Mean nearest-neighbour distance of Si2SnO6 (C2) as a function of pressure

The mean nearest-neighbour distance of Si2SnO6 (C2) was to be brought to 1.665 Å, within 0.001 Å, by choice of the pressure. The runs used PET-OMat-S in UPET 0.3.1. The set of settings was fixed in advance at 0, 3, 6 and 9 GPa, so runs could be made at these values only.

At 0 GPa, the first run gave 1.669 Å.

The result up to this point was too high, and pressure usually brings the atoms closer together. The search therefore went on with 3 GPa, which gave 1.665 Å.

This was close enough to 1.665 Å, and the search was closed after two runs.